For YAlO3 (R32), the aim is a strain normal to the plane of 2.2 %, within 0.2 %. The question is what biaxial strain in the (0001) plane gets there, and PBEsol calculations in GPAW 26.7.0 answer it. The search is confined to -2, -1, +1 and +2 %, as these are the only settings at which runs can be made.

To begin with, a calculation at -1 % yields 1.1 %. The result so far is too low, and physics points the way: a crystal that is stretched in a plane usually gets thinner across it. Moving accordingly to -2 % gives 2.1 %. Done: -2 % gives 2.1 %, which meets the target after two runs.